### The biaxial strain in the (001) plane at which Si13Ge (Cm) reaches a given mean nearest-neighbour distance

The runs below search for the biaxial strain in the (001) plane that gives Si13Ge (Cm) a mean nearest-neighbour distance of 2.336 Å, allowing 0.002 Å either way. They were done with MACE-MPA-0 in MACE 0.3.16. The settings covered by the runs are -4.5, -3, -1.5 and 0 %. No other settings can be checked with this data.

The first run, at 0 %, gives 2.369 Å.

We know that stretching a crystal usually moves its atoms apart. With the value so far too high, the next run is placed at −3 %. It gives 2.336 Å.

The result is within the tolerance, so the search stops here.